### Finding a target density within crystals of space group P31m

Among 8 crystals of space group P31m, we look for a density of 4.897 g/cm³, allowing a tolerance of 0.100 g/cm³. The density is computed with MACE-MPA-0 in MACE, one candidate at a time.

The mean atomic mass of each candidate is already known and is listed below.

```
candidate      mean atomic mass (u)
Nb5SiC6                        47.1
Na2TeO                         47.4
Mg6TeSe5                       55.7
Mg6Te5Se                       71.9
Mg3Hg3SeS5                     76.2
YSc3Ga3In2Sb9                  97.7
Na2SO                          23.5
Na2SeO                         35.2
```

The choice of the next candidate follows a tendency seen in earlier results for crystals of space group P31m, where a higher mean atomic mass mostly goes with a higher density.

We start with Na2TeO, which gives 3.362 g/cm³. Since the result is too low, the next candidate should have a higher mean atomic mass. We choose Mg6Te5Se, with 71.9 u, and obtain 3.606 g/cm³. This is too low, so a crystal with a higher mean atomic mass comes next: YSc3Ga3In2Sb9, whose mean atomic mass is 97.7 u. It gives 6.126 g/cm³. The last two results define a straight line that reaches the target at a mean atomic mass of about 85.1 u. The nearest candidate still available is Mg3Hg3SeS5, with 76.2 u, and its result is 4.911 g/cm³. This crystal is therefore the one that was sought, and the search ends after four runs.